We searched for the biaxial strain in the (0001) plane that brought the in-plane stress of Ru (hcp) to 4.179 GPa, within 0.600 GPa, using PET-OMat-S calculations in UPET. Calculations were possible only at -1, -0.5, +0.5 and +1 %, so the search was restricted to these settings.

The first run, at +1 %, gave 5.916 GPa. Because more stretching needs more tensile stress, a value that was too high pointed towards +0.5 %. The run at +0.5 % gave 3.124 GPa. The target of 4.179 GPa lay between the results for +0.5 % and +1 %, but neither came within the tolerance. The closest was +0.5 %, with 3.124 GPa. A straight line between the two results reached the target at about +0.69 %.